I ask at which strain along [001] under uniaxial stress the volume per atom of CsLaSn2O6 (P4/mmm) reaches 13.94 Å³, within 0.01 Å³, and answer it with r2SCAN calculations in VASP. Calculations can be done at -1.5, -1, -0.5 and 0 % and at no other settings.

The run at 0 % comes first and gives 13.98 Å³. I next try -1 %, because the current value is too high and stretching a crystal usually gives it more volume. The run gives 13.91 Å³.

The linear estimate through the last two points is -0.57 %. Taking the nearest available setting, -0.5 %, I obtain 13.94 Å³. This is within the tolerance, so I stop here.